## Lattice parameter a of Sn (diamond) as a function of pressure

At what pressure does the lattice parameter a of Sn (diamond) come to 6.41 Å, within 0.01 Å? To answer this, we carried out GFN1-xTB calculations with tblite 0.8.0. Only the settings 0, 1.5, 3 and 6 GPa are accessible in these calculations.

At 0 GPa, the first calculation yields 6.51 Å.

At this point the value is too high. It is known that pressure usually shortens the lattice parameters. Following this, we chose 3 GPa, which gives 6.41 Å. This value is close enough to the target of 6.41 Å, and no further runs are needed.